Target: band gap of Cd5Te4Se (R3m) equal to 0.273 eV within 0.006 eV, varying biaxial strain in the (0001) plane. Method optB88-vdW, code SIESTA 5.4.2. The input structures are PBEsol-relaxed. Only -3.6, -2.4, -1.2 and 0 % can be run, and nothing in between.

First run, at 0 %: 0.392 eV. Result of the first run is too high, and it was taken at the outermost setting. The search therefore continues on the only side left, with −1.2 %, giving 0.365 eV.

Continuing in the same direction to −2.4 % gives 0.331 eV. From a linear estimate the target lies at about −4.4 %, so next is −3.6 %, the closest available. It gives 0.277 eV. This meets the target within the tolerance. Total: four runs.